## Which of the crystals that contain gallium has the wanted maximum zone-centre phonon frequency without LO shift

We look for a crystal among 10 crystals that contain gallium whose maximum zone-centre phonon frequency without LO shift is 321.90 cm⁻¹, to within 20.00 cm⁻¹. Candidates are calculated one by one with r2SCAN in VASP. The mean atomic mass of each candidate is already known and is listed below.

| candidate | structure | mean atomic mass (u) |
|---|---|---|
| Ga4SbAs2P | P-42m | 73 |
| Ga2BiAs | P-4m2 | 106 |
| GaIn3N4 | Pm | 59 |
| Al3Ga2InP6 | Pm | 43 |
| Ti3Ga | P6_3/mmc | 53 |
| GaIn3N4 | P3m1 | 59 |
| ScGaPt2 | Heusler | 126 |
| Ga3SbAs2 | Imm2 | 80 |
| Al2GaAs2P | I-4m2 | 51 |
| Ga4PN3 | P-43m | 44 |

We rely on a trend seen in earlier results for crystals that contain gallium. Those with a higher mean atomic mass mostly have a lower maximum zone-centre phonon frequency without LO shift.

The search begins with Al3Ga2InP6, and the result is 446.69 cm⁻¹. The result lies above the target, so the search moves to a higher mean atomic mass. GaIn3N4 (Pm), at 59 u, gives 624.14 cm⁻¹. The rule of thumb fails for GaIn3N4 (Pm), whose result lies further from the target. So the mean atomic mass is not the only thing that counts. We continue the search. Since the result exceeds the target, the next choice is Ga2BiAs, whose mean atomic mass of 106 u is higher. It yields 229.83 cm⁻¹. Since the value falls short of the target, Ga3SbAs2 was taken next because of its lower mean atomic mass of 80 u. The result is 261.85 cm⁻¹. Too low. Moving to a lower mean atomic mass, the search takes Ga4SbAs2P, at 73 u, which returns 329.07 cm⁻¹. That matches the target of 321.90 cm⁻¹, so this crystal is the one sought.